The search looks among 13 crystals that contain aluminium for one with a volume per atom of 21.275 Å³, within 0.800 Å³. Each candidate is calculated in turn with HSE06 in the unnamed code. The mean atomic mass of each candidate is already known. It is listed below.

| candidate | structure | mean atomic mass (u) |
|---|---|---|
| NbAl5Co4 | P4/mmm | 46 |
| AlGaCu2O4 | P2/m | 36 |
| LiAlTe2 | I-42d | 72 |
| Al5CoPd3 | Imm2 | 57 |
| HfAlNi2 | Heusler | 81 |
| Zr3Al3Cu2Pt | P-62m | 75 |
| ZnAl2Te4 | P-42m | 90 |
| Al2Ga4As3P3 | P3m1 | 54 |
| Al2Ni5Pt | I4/mmm | 68 |
| Al5Ir | Pmmm | 55 |
| Ca2AlAgTe4 | I-42m | 91 |
| Al2CuAsTe2 | I-4m2 | 75 |
| AlTlCu2SeS3 | P1 | 67 |

Earlier results for crystals that contain aluminium show that those with a higher mean atomic mass mostly have a larger volume per atom. This trend guided the choice of candidates.

The search begins with Al2CuAsTe2, which gives 25.956 Å³. The result is above the target. So the next candidate has a lower mean atomic mass: AlTlCu2SeS3, at 67 u. It gives 21.246 Å³. This crystal is the one sought. The search needed two runs in total.